Target electron affinity among films with (001) faces

This page records a search among 14 films with (001) faces for an electron affinity of 3.64 eV, within 0.20 eV. Each candidate is calculated in turn with PBE in GPAW. The mean nearest-neighbour distance of each candidate, known from earlier calculations, is listed in the table below.

```
candidate,crystal structure,film,mean nearest-neighbour distance (Å)
TiS2(001),Fd-3m,4.8 Å,2.30
SnO2(001),rutile,9.7 Å,2.02
CdSbS2Cl(001),Pnma,12.8 Å,2.51
TiO2(001),I4_1/amd,12.1 Å,1.95
Sr2ZrHfO6(001),P2_1/c,8.8 Å,2.12
In2AsP(001),P2_13,3.7 Å,2.55
GeO2(001),–,"9 Å, O at the surface",1.75
NaCl(001),rock salt,8.4 Å,2.81
SrTe2(001),Pa-3,15.9 Å,2.97
AlN(001),rock salt,4.0 Å,2.04
Si5S2O8(001),–,"9 Å, S at the surface",1.68
TaNO(001),P2_1/c,5.1 Å,1.93
ZnP2O6(001),C2/c,4.7 Å,1.58
AlGaS3(001),C2/m,6.9 Å,2.27
```

Earlier results for films with (001) faces show that those with a larger mean nearest-neighbour distance mostly have a smaller electron affinity. This was used to guide the choice of candidates.

The search is started with TaNO(001). Its electron affinity is found to be 4.58 eV. With the result above the target, AlGaS3(001) is calculated next, as its mean nearest-neighbour distance of 2.27 Å is larger. This yields 4.77 eV. The rule of thumb is not followed by AlGaS3(001), whose result lies further from the target. Other factors than the mean nearest-neighbour distance must play a part, and the search is continued. Since the value is too high, a larger mean nearest-neighbour distance is looked for. In2AsP(001) (2.55 Å) is chosen and gives 3.63 eV. The target of 3.64 eV is met within the tolerance, so this crystal is the one that was looked for.